**Screening films with (11-20) faces for a target ionisation energy**

Target: an ionisation energy of 5.736 eV, within 0.050 eV, among 12 films with (11-20) faces. Each candidate is calculated in turn with PBE in GPAW 26.7.0 with local orbitals.

For each candidate, the band gap is already known from earlier calculations:

| candidate | crystal structure | film | band gap (eV) |
|---|---|---|---|
| HgCdSe2(11-20) | P3m1 | 4.4 Å | 1.891 |
| AlBAs2(11-20) | R3m | 9.3 Å | 0.456 |
| CuAgCl2(11-20) | P3m1 | 7.9 Å | 1.267 |
| MgZnO2(11-20) | P3m1 | 4.9 Å | 2.155 |
| Al2AsP(11-20) | P3m1 | 7.9 Å | 1.861 |
| AlInSbP(11-20) | R3m | 6.4 Å | 0.206 |
| MgCdSeS(11-20) | P3m1 | 6.3 Å | 2.281 |
| GaAs(11-20) | wurtzite | 6.1 Å | 0.932 |
| Al2SbP(11-20) | R3m | 8.3 Å | 0.969 |
| BeGeAsP(11-20) | R3m | 7.6 Å | 0.372 |
| CdMoSnO6(11-20) | P312 | 8.0 Å | 1.438 |
| GaInSbAs(11-20) | R3m | 6.6 Å | 0.397 |

Earlier results for films with (11-20) faces show that those with a larger band gap mostly have a higher ionisation energy. This guides the choice of candidates.

A first calculation for MgCdSeS(11-20) returns 6.036 eV. Too high. Moving to a smaller band gap, the next candidate is HgCdSe2(11-20) (1.891 eV), which gives 5.624 eV. Too low. Moving to a larger band gap, the next candidate is MgZnO2(11-20) (2.155 eV), which gives 5.730 eV. Target of 5.736 eV met. This crystal is the one the search was after.